Which of 14 crystals of three elements had a mean nearest-neighbour distance of 2.837 Å, within 0.030 Å? To find out, we calculated the mean nearest-neighbour distance of one candidate at a time, using WC in SIESTA.

To guide the search, we used the mean atomic mass, which was already known for all candidates. The table below gives it.

```
candidate	structure	mean atomic mass (u)
RbAgO	I4/mmm	69.78
MgCdS2	P3m1	50.21
TiTa3Si8	C222	67.95
Zr3Ta5Si8	Pm	87.69
CaCuO2	P4/mmm	33.91
HfTiN2	C2/m	63.59
Hg4TeSe3	Cmmm	145.86
Al2SbAs	R3m	62.66
TiWC2	R-3m	63.93
Al3InSb4	P-43m	85.35
InCuTe2	R-3m	108.39
ScInN2	R-3m	46.95
Ge2SnN4	R3m	45.71
AlCo3C	Pm-3m	43.16
```

Among crystals of three elements, a higher mean atomic mass had mostly gone together with a larger mean nearest-neighbour distance in earlier results. This pattern helped us decide which candidate to try.

The first candidate was Ge2SnN4, and its mean nearest-neighbour distance came out as 2.006 Å.

Too low. We moved to a crystal with a higher mean atomic mass and chose InCuTe2, at 108.39 u. Its result was 2.833 Å.

Its result fell within the tolerance of the target, and we ended the search after two runs.